**SiO2 (P6_222): strain along [0001] under uniaxial stress required for a given transverse strain**

The question was at which strain along [0001] under uniaxial stress the transverse strain of SiO2 (P6_222) would be -0.69 %, with a tolerance of 0.07 %. It was answered by runs with BKS in LAMMPS. The runs were restricted to the following settings: -1.6, -0.8, +0.8 and +1.6 %.

Starting at -1.6 %, the calculation returned 0.69 %. It was known that a crystal that is stretched in one direction usually shrinks across it. As the value was too high, +0.8 % was chosen next, and it gave -0.34 %. A straight line through the last two runs reached the target at about +1.62 %. The nearest available setting, +1.6 %, gave -0.69 %. The result lay within the tolerance around the target of -0.69 %, so no further run was made.